### Search over pressure for the lattice parameter a of AlIn2SbAs2 (P3m1)

Target: lattice parameter a of AlIn2SbAs2 (P3m1) at 4.250 Å ± 0.006 Å. Variable: pressure. Method SCAN, program GPAW. Runs are available only at 0, 2, 4 and 6 GPa.

At 0 GPa: 4.300 Å. 4 GPa was chosen next because pressure usually shortens the lattice parameters and the value so far is too high. It gives 4.209 Å.

Estimate by straight line: 2.2 GPa. Next run at 2 GPa: 4.251 Å. This is within the tolerance around the target of 4.250 Å, so the search ends here after three runs.